Runs at different values of the pressure were performed with PBE in Quantum ESPRESSO 7.5 in order to bring the mean nearest-neighbour distance of CoGe (P2_13) to 2.3685 Å, within 0.0020 Å. Runs are possible at 0, 5, 10, 15 and 20 GPa only, and no other settings were considered.

A first run at 20 GPa gives 2.3378 Å. It is known that pressure usually brings the atoms closer together. With the value so far too low, 10 GPa was therefore calculated next, giving 2.3594 Å. The last two runs define a straight line that meets the target near 5.8 GPa. The closest setting that can be used is 5 GPa, which gives 2.3691 Å. This is within the tolerance of the target, 2.3685 Å, and the search was ended after three runs.